### Going through crystals that contain yttrium for one with the wanted product of resistivity and mean free path

This search goes through 12 crystals that contain yttrium looking for a product of resistivity and mean free path of 20.26 ×10⁻¹⁶ Ω m² (tolerance 0.50 ×10⁻¹⁶ Ω m²). Each candidate is calculated on its own, using PBEsol in VASP. Earlier calculations give the Fermi velocity for all candidates, collected in this table.

| candidate | structure | mean Fermi velocity (×10⁵ m/s) |
|---|---|---|
| YHfN2 | R-3m | 8.999 |
| YSi | Cmcm | 4.295 |
| YNiC2 | Amm2 | 3.561 |
| YTl3 | Cu3Au type | 7.340 |
| YC2 | I4/mmm | 9.449 |
| YTe | WC type | 2.726 |
| YBi | rock salt | 7.467 |
| YAu | CsCl type | 6.100 |
| LiY2Al | Heusler | 2.326 |
| YB2 | P6/mmm | 6.008 |
| YZrN2 | R-3m | 8.375 |
| YAg2 | I4/mmm | 5.721 |

In earlier results for crystals that contain yttrium, those with a higher Fermi velocity mostly showed a smaller product of resistivity and mean free path. So we lean on the Fermi velocity when choosing.

Run 1 is YSi, and the product of resistivity and mean free path comes out as 17.04 ×10⁻¹⁶ Ω m². That falls short. Trying a lower Fermi velocity with YNiC2 (3.561 ×10⁵ m/s) gives 20.59 ×10⁻¹⁶ Ω m². That matches 20.26 ×10⁻¹⁶ Ω m² within the tolerance, so this is our crystal.